## Tuning the volume per atom of Sc2Ni2SnS (R3m) by biaxial strain in the (0001) plane

This entry seeks the biaxial strain in the (0001) plane at which Sc2Ni2SnS (R3m) has a volume per atom of 17.04 Å³. A deviation of 0.05 Å³ is accepted. The runs use PBEsol in VASP. Runs are available only at the following settings: -2, -1, 0, +1 and +2 %.

Starting at 0 % gives a value of 16.82 Å³. It is known that stretching a crystal usually gives it more volume. The value reached so far is too low. The next run therefore uses +2 %. Its result is 17.29 Å³. A straight line through the last two runs reaches the target at about +0.9 %. The nearest available setting is +1 %. It gives 17.05 Å³. This is close enough to the target. No further runs are needed.

The following table records each run described above, from first to last.

| strain (%) | volume per atom (Å³) |
|---|---|
| 0 | 16.82 |
| 2 | 17.29 |
| 1 | 17.05 |